# Searching among crystals that contain sulfur for a prescribed effective electron mass

Among 16 crystals that contain sulfur, a crystal with an effective electron mass of 0.762 mₑ within 0.040 mₑ is sought. The candidates are calculated one after another with PBEsol in GPAW. Earlier calculations provide the band gap for each candidate, as summarized below.

```json
[
  {"candidate": "LaLuS3 (Pnma)", "band gap (eV)": 2.084},
  {"candidate": "Cd3TeSeS (Pmm2)", "band gap (eV)": 0.366},
  {"candidate": "InPS4 (I-4)", "band gap (eV)": 2.251},
  {"candidate": "SnS2 (I-42d)", "band gap (eV)": 1.707},
  {"candidate": "Ga4TeSe2S3 (P1)", "band gap (eV)": 0.951},
  {"candidate": "Mg5HgS6 (P3m1)", "band gap (eV)": 1.409},
  {"candidate": "GaIn3Cd2S8 (C2)", "band gap (eV)": 0.895},
  {"candidate": "Ga2CdS4 (I-4)", "band gap (eV)": 2.104},
  {"candidate": "Cd2PbS3 (Cc)", "band gap (eV)": 1.804},
  {"candidate": "Mg2Zn2TeS3 (Amm2)", "band gap (eV)": 0.951},
  {"candidate": "Ge2SeS3 (P1)", "band gap (eV)": 1.914},
  {"candidate": "YCuS2 (P-4m2)", "band gap (eV)": 1.222},
  {"candidate": "GaAgSeS (I2_12_12_1)", "band gap (eV)": 0.557},
  {"candidate": "ZnPbS2 (P3m1)", "band gap (eV)": 0.652},
  {"candidate": "NaY2CuS4 (Cmcm)", "band gap (eV)": 0.852},
  {"candidate": "Zn3CdSe3S (R3m)", "band gap (eV)": 1.104}
]
```

Earlier results for crystals that contain sulfur show that those with a larger band gap mostly have a larger effective electron mass. This trend was used to guide the choice of candidates.

The first candidate is Ga4TeSe2S3, for which an effective electron mass of 0.170 mₑ is obtained.

To raise the result, a crystal with a larger band gap is selected: LaLuS3 (2.084 eV). Its calculation yields 0.994 mₑ.

The last two results, joined by a straight line, indicate a band gap of approximately 1.765 eV. The candidate closest to this, Cd2PbS3 (1.804 eV), gives 0.770 mₑ.

This crystal is therefore the one that was sought, and the search was concluded after three runs.